To find at which strain along [1-100] under uniaxial stress the mean nearest-neighbour distance of TiS2 (CdI2 type) comes to 2.4099 Å, within 0.0002 Å, we ran calculations with PBE+D3(BJ) in the unnamed plane-wave code. The available settings are limited to -2.4, -1.2, 0, +1.2 and +2.4 %, and no runs are possible between or beyond them.

Starting at 0 %, the calculation gives 2.4090 Å.

With the result too low, the choice of the next setting follows from the fact that stretching a crystal usually moves its atoms apart. Running +2.4 % gives 2.4099 Å. That result is close enough to 2.4099 Å, and the search stops.